### A screen of crystals of space group P-4m2 for a chosen minimum optical phonon frequency

The aim is to find, among 11 crystals of space group P-4m2, a crystal with a minimum optical phonon frequency of 50 cm⁻¹, accepted within 4 cm⁻¹. Each candidate is calculated separately with PET-OMat-S+D3(BJ), using UPET. Earlier calculations provide the bulk modulus for every candidate, as shown in the following table.

```
candidate   bulk modulus (GPa)
GaIn5P6                  67.19
YInN2                   115.26
AlGaIn2As4               61.50
ScInN2                  131.92
AlGaIn2Sb4               45.02
ZrTiCo2Bi2              131.93
Ga3InSb4                 47.89
CdHgI4                   13.87
AlGaIn2P4                74.34
AlInBi2                  38.46
Cd4TeS3                  53.19
```

Earlier results for crystals of space group P-4m2 show that those with a higher bulk modulus mostly have a higher minimum optical phonon frequency. The next candidate is chosen with this in mind.

Starting with Ga3InSb4, the calculated minimum optical phonon frequency is 37 cm⁻¹.

To bring the value up, the next candidate should have a higher bulk modulus. The choice is AlGaIn2As4, at 61.50 GPa, which gives 46 cm⁻¹.

With this result inside the tolerance, the crystal is identified, and the workflow stops after two runs.